**Screening crystals that contain silver for a target value of the product of resistivity and mean free path**

Using r2SCAN in the unnamed code, the product of resistivity and mean free path is calculated for one candidate after another, in order to find which of 13 crystals that contain silver reaches 7.435 ×10⁻¹⁶ Ω m² within 0.200 ×10⁻¹⁶ Ω m².

The values of volume per atom from earlier calculations are collected in the following table.

| candidate | structure | volume per atom (Å³) |
|---|---|---|
| Cu4AgSn | F-43m | 14.160 |
| AgAu3 | Cmmm | 17.446 |
| Cu5Ag | P4/mmm | 12.457 |
| In3Ni2Ag | Cmmm | 18.725 |
| AgIrRuMo | P3m1 | 15.055 |
| Al3Ag | Pmmm | 16.375 |
| In2Ag | P4/mmm | 22.931 |
| TiAl2Ag | P3m1 | 16.425 |
| Nb3Ag | Cu3Au type | 17.751 |
| TiAgIrRu | P3m1 | 15.209 |
| AgSb | WC type | 23.110 |
| AgRhIr2 | P3m1 | 14.759 |
| NiAgIr2 | P4/mmm | 14.017 |

Among crystals that contain silver, a larger volume per atom has in earlier results mostly gone with a larger product of resistivity and mean free path, and the search is guided accordingly.

The search begins with TiAgIrRu. Its product of resistivity and mean free path is calculated to be 7.983 ×10⁻¹⁶ Ω m².

Since the value is too high, a candidate with a smaller volume per atom is chosen, namely Cu4AgSn (14.160 Å³). The calculation gives 9.404 ×10⁻¹⁶ Ω m².

The value for Cu4AgSn departs from the target, contrary to expectation from the volume per atom. Other factors evidently play a part. The search proceeds. To lower the result, the search moves to a smaller volume per atom: Cu5Ag, with 12.457 Å³, gives 7.364 ×10⁻¹⁶ Ω m².

This lies within the tolerance, and the crystal is accordingly the one sought.